**The mean nearest-neighbour distance of Zr2TaNbN4 (Pmm2) as a function of biaxial strain in the (001) plane**

Goal: a mean nearest-neighbour distance of 2.2355 Å for Zr2TaNbN4 (Pmm2), within 0.0009 Å, by choice of biaxial strain in the (001) plane. The runs are done with PET-MAD-S 1.6 in UPET. The calculations can be set up for the following settings and no others: -1, 0, +1 and +2 %.

At +2 %, the first calculation yields 2.2384 Å.

It is known that stretching a crystal usually moves its atoms apart. The value so far is too high, so the next run uses +1 %, with a result of 2.2361 Å.

The value is close enough to the target, so the search ends after two runs.